## Searching films with (010) faces for a target ionisation energy

The task is to find, among 13 films with (010) faces, a crystal with an ionisation energy of 5.26 eV, within 0.06 eV. Each candidate is calculated in turn with LDA in SIESTA 5.4.2. The crystal structures were relaxed beforehand with PBEsol. Earlier work has given us the band gap for all candidates, shown in the following table.

```
candidate         crystal structure    film  band gap (eV)
AlBN2(010)                       Cm   8.1 Å            2.1
Al2GaIn2As5(010)                 Cm   8.3 Å            1.1
Ge2TeS(010)                      Cm   9.9 Å            0.6
AlGa2As3(010)                  Imm2  12.1 Å            0.9
SiGeP2(010)                      Cm   6.9 Å            0.3
Al6SbAsP4(010)                   Cm  17.9 Å            0.5
AlGaInN3(010)                    Cm   4.9 Å            0.8
AlBPN(010)                       Cm   7.7 Å            0.3
HfTiO4(010)                      Pc   4.9 Å            3.4
AlGa4InAs6(010)                  Cm  18.2 Å            0.8
MgZn3O4(010)                     Cm   6.5 Å            2.0
MnZnCdTe3(010)                 Imm2   4.4 Å            0.5
ZnSiN2(010)                  Pna2_1  15.6 Å            2.9
```

For films with (010) faces, earlier results suggest a simple guide: a larger band gap usually comes with a higher ionisation energy.

The search begins with SiGeP2(010), which gives 5.08 eV.

That is too low, so the next candidate should have a larger band gap: Al6SbAsP4(010), with 0.5 eV. It gives 5.12 eV.

Linear estimate from the last two results: a band gap of about 1.2 eV. The nearest remaining candidate is Al2GaIn2As5(010), with 1.1 eV, and it gives 5.23 eV.

With this result within the tolerance, we have found our crystal after three runs in total.